Among 11 crystals that contain oxygen, a crystal is sought whose formation energy is −0.975 eV/atom ± 0.080 eV/atom. Candidates are calculated one by one with SevenNet-0 in SevenNet 0.13.0. Earlier calculations give the following values of volume per atom for the candidates.

```
candidate,structure,volume per atom (Å³)
Sr2ZrIrO6,P4/mmm,13.8
Sr2Zr2S3O3,Pmmm,19.9
LuGaO3,P6_3/mmc,12.1
SrMgHf2O6,I-42m,13.0
Zr3HfO8,R-3m,11.3
Na6AsPO8,P23,14.0
MgSn2O4,Imma,14.2
Zr2HfO6,I4/mmm,11.2
RbLiSO,P3m1,24.6
Zn5GeO6,P3m1,13.0
Ti3SnO8,P-4,24.6
```

Earlier results for crystals that contain oxygen show that those with a larger volume per atom mostly have a higher formation energy. This guides the choice of the next candidate.

1. Starting with Zn5GeO6, the calculated formation energy is −1.346 eV/atom.
2. The value is below the target, which calls for a larger volume per atom. MgSn2O4, at 14.2 Å³, gives −1.775 eV/atom.
3. The result for MgSn2O4 moved away from the target, contrary to the rule of thumb, so the volume per atom does not determine the outcome alone. The search continues. Since the value lies below the target, Sr2Zr2S3O3 is chosen for its larger volume per atom of 19.9 Å³. It yields −2.332 eV/atom.
4. For Sr2Zr2S3O3 the value departs from the target against the expected trend. Factors other than the volume per atom evidently contribute, and the search proceeds. Since the value lies below the target, RbLiSO is chosen for its larger volume per atom of 24.6 Å³. It yields −0.945 eV/atom.

The tolerance is met, and this crystal is the one looked for. The search took four runs.